We want to find, among 12 crystals of space group Cm, a crystal with a longitudinal speed of sound of 3.169 km/s, allowing 0.090 km/s either way. The longitudinal speed of sound is calculated for one candidate after another with PBEsol in the unnamed code. From earlier calculations, we already know the mean nearest-neighbour distance of each candidate. They are listed here.

```
candidate       mean nearest-neighbour distance (Å)
FeCoNi4Pt3                                     2.52
Zn3Ga3SbAs2S3                                  2.38
AlGa3Sb2As2                                    2.50
Sc2NbSbO8                                      1.94
Mg4Te3S                                        2.62
ZnCd2HgTe4                                     2.71
AlGaIn2AsP3                                    2.42
Ge3Sn3Te3SeS2                                  2.80
Zn2AlAgSO3                                     1.95
Al2GaCd3Sb3Te3                                 2.69
ZnCd3HgSe5                                     2.56
AlIn2BP4                                       2.22
```

A useful pattern from earlier results: among crystals of space group Cm, a larger mean nearest-neighbour distance mostly comes with a lower longitudinal speed of sound. We will use this as a guide.

Our first calculation is for FeCoNi4Pt3, with a result of 5.184 km/s. We are above the target, so we go to ZnCd2HgTe4, whose mean nearest-neighbour distance of 2.71 Å is larger. This gives 3.181 km/s. This crystal matches the target closely enough, and the search is complete.